# Finding the biaxial strain in the (0001) plane at which GaInP2 (P3m1) reaches a given volume per atom

At what biaxial strain in the (0001) plane does the volume per atom of GaInP2 (P3m1) reach 22.4 Å³, to within 0.1 Å³? We answer this with calculations using PBEsol in VASP. We are restricted to the settings -3, -1.5, 0, +1.5 and +3 %, and no other runs can be performed.

We begin at 0 % and obtain 22.7 Å³.

So far the value is too high. Since stretching a crystal usually gives it more volume, the next setting should lie on the side that corrects this, and we therefore try -3 %, which gives 21.7 Å³.

If the last two results are joined by a straight line, the target falls at about -0.9 %. We calculate at -1.5 %, the available setting nearest to it, and get 22.2 Å³.

Both neighbouring settings, -1.5 % and 0 %, miss the target of 22.4 Å³, one from each side, and neither comes within the tolerance. We therefore take the closer, -1.5 %, with 22.2 Å³. A linear estimate between the two results suggests that the target would be met at about -0.9 %, a setting not among those available.